**A search among crystals of two elements for a prescribed density**

This search examines 12 crystals of two elements for a density of 11.211 g/cm³, with a tolerance of 0.500 g/cm³. Each candidate is calculated individually with LDA, using Quantum ESPRESSO. For all candidates, the mean atomic mass is available in advance, as shown below.

```
candidate	structure	mean atomic mass (u)
Hf4Ta3	Imm2	179.54
TaV2	cubic Laves	94.28
ZnO	zinc blende	40.69
MnAs	Pnma	64.93
CaIr2	cubic Laves	141.51
AlSb	NiAs type	74.37
Be2C	antifluorite	10.01
Co4Ru3	C2/m	76.99
SiO2	P6_222	20.03
IrW	P4/nmm	188.03
SrAs	P-62m	81.27
PtPb4	Ccce	204.78
```

Earlier results for crystals of two elements show that those with a higher mean atomic mass mostly have a higher density. This guides the choice of candidates.

The first candidate is PtPb4, with a calculated density of 13.082 g/cm³.

Since the result is too high, the search moves to a lower mean atomic mass. The candidate IrW, whose mean atomic mass is 188.03 u, gives 21.289 g/cm³.

For IrW the result departs from the target rather than approaching it. The mean atomic mass therefore cannot be the sole guide, and further candidates are examined. As the result exceeds the target, the next candidate should have a lower mean atomic mass. Co4Ru3, at 76.99 u, is chosen and yields 11.399 g/cm³.

Accordingly, this is the crystal sought, and the search is concluded.